We seek the biaxial strain in the (100) plane at which K2Hg3Ge2S8 (C2) has a band gap of 2.733 eV, to within 0.005 eV. The answer comes from GLLB-SC calculations run in GPAW 26.7.0. The atomic positions and cell shapes had been optimised with r2SCAN in advance. The accessible settings are limited to -1, -0.5, 0, +0.5 and +1 %.

Starting at -0.5 %, the calculation returns 2.685 eV. The target lies above this value. A second run at +0.5 % is needed to see which way the value moves. It returns 2.736 eV. This meets the target of 2.733 eV within the tolerance. Two runs were needed in total. Interpolation between the calculated points gives about +0.441 % for a value of exactly 2.733 eV.